Which of the crystals that contain hafnium has the required band gap

Target: a band gap of 6.24 eV, within 0.20 eV, among 9 crystals that contain hafnium. Candidates were calculated one by one with HSE06 in VASP. Relaxation of the structures had been done with r2SCAN ahead of these runs. Each candidate's mean atomic mass, already known, is given below.

| candidate | structure | mean atomic mass (u) |
|---|---|---|
| HfTiO4 | Pmmn | 48.39 |
| HfTiO4 | P4/nbm | 48.39 |
| ZrHfTi2N4 | P2/m | 52.68 |
| HfTiPb2O6 | P4/mmm | 73.68 |
| NaLaHfTiO6 | F-43m | 48.43 |
| HfTaIr6 | Fm-3m | 189.09 |
| Hf3TiSe8 | P1 | 101.26 |
| Zr2HfVO8 | Amm2 | 44.99 |
| HfSiGeO6 | P2 | 41.69 |

Going by earlier results for crystals that contain hafnium, candidates with a higher mean atomic mass should mostly have a smaller band gap, so the choice is made on that basis.

The first candidate is HfTaIr6, with a band gap of 0.00 eV.

The value is too low, so the next candidate, NaLaHfTiO6, has a lower mean atomic mass (48.43 u). It yields 3.95 eV.

Too low. A lower mean atomic mass should help, so HfSiGeO6 (41.69 u) comes next, giving 6.25 eV.

This is the crystal sought, so the search ends here.